**Searching crystals of space group Pm for a chosen minimum direct gap**

Using GLLB-SC in GPAW, we will calculate the minimum direct gap of 12 crystals of space group Pm one by one until we find one at 1.68 eV, allowing a deviation of 0.04 eV. One detail to keep in mind is that the crystal structures were relaxed with r2SCAN+D3(BJ) before these calculations were made. The mean atomic mass of each candidate is already known, as listed in the table below.

```
candidate       mean atomic mass (u)
W3MoTe2S6                       91.3
Bi3SbTe6                       151.4
WTeSe                          130.1
Ga4Te3Se                        92.6
Hf2Se3S                        104.3
Mo4Te6SeS                      105.0
BiSb3Te6                       134.0
Mo4Se7S                         80.7
HfPtSe2S2                       99.3
Al2Ga6Te3Se3S2                  72.3
WMo3Se2S6                       68.5
SnSeS                           76.6
```

Earlier results for crystals of space group Pm show that those with a higher mean atomic mass mostly have a smaller minimum direct gap. We can use this to guide the choice.

As a first try, Ga4Te3Se gives 1.07 eV. That falls short, so the next candidate is WMo3Se2S6, with a lower mean atomic mass of 68.5 u. Its result is 1.80 eV. From the last two results, a linear estimate points to a mean atomic mass of roughly 72.5 u. We try Al2Ga6Te3Se3S2, whose mean atomic mass of 72.3 u is nearest, and obtain 1.79 eV. The value lies above the target. A crystal with a higher mean atomic mass is therefore next: Mo4Se7S, whose mean atomic mass is 80.7 u. It gives 1.58 eV. A straight line through the last two results puts the target at a mean atomic mass of about 76.7 u. Among the crystals left, SnSeS comes nearest (76.6 u), and it gives 1.68 eV. Here we have found the crystal we wanted, after five runs.